Target: a surface energy of 0.71 J/m² within 0.05 J/m², among 10 films with (11-20) faces. Each candidate is calculated in turn with PET-OMat-S+D3(BJ) in UPET 0.3.1.

The mean nearest-neighbour distance of the candidates, from earlier calculations:

```
candidate        crystal structure    film  mean nearest-neighbour distance (Å)
GaInSbAs(11-20)                R3m   4.3 Å                               2.5371
ScInN2(11-20)                 P3m1   7.1 Å                               2.0669
ZnS(11-20)                     R3m   5.7 Å                               2.2816
AlTlAsP(11-20)                P3m1   4.1 Å                               2.4189
GaAlSb2(11-20)                 R3m  11.0 Å                               2.6560
MgZnO2(11-20)                  R3m   8.1 Å                               1.9299
In2AsP(11-20)                  R3m   4.3 Å                               2.5445
Na2PdC2(11-20)               P-3m1   8.9 Å                               1.9040
BaSrO2(11-20)                 R-3m   7.6 Å                               2.4199
Al2InN3(11-20)                P3m1   4.9 Å                               1.8750
```

For films with (11-20) faces, earlier results link a larger mean nearest-neighbour distance mostly to a lower surface energy. The choice of candidates follows this.

For In2AsP(11-20), the first candidate, surface energy is 0.61 J/m². Since the target is undershot, the next candidate is GaInSbAs(11-20), whose mean nearest-neighbour distance is smaller at 2.5371 Å, and it returns 0.57 J/m². Against the rule of thumb, the result for GaInSbAs(11-20) moved away from the target. Mean nearest-neighbour distance alone does not decide it. Search continues. Since the result falls short, the next pick has a smaller mean nearest-neighbour distance: AlTlAsP(11-20) at 2.4189 Å, yielding 0.55 J/m². Contrary to the rule of thumb, AlTlAsP(11-20) moved the result away from the target. Something besides mean nearest-neighbour distance matters here. The search goes on. Since the target is undershot, the next candidate is ZnS(11-20), whose mean nearest-neighbour distance is smaller at 2.2816 Å, and it returns 0.69 J/m². This crystal is the one looked for, and the search ends here.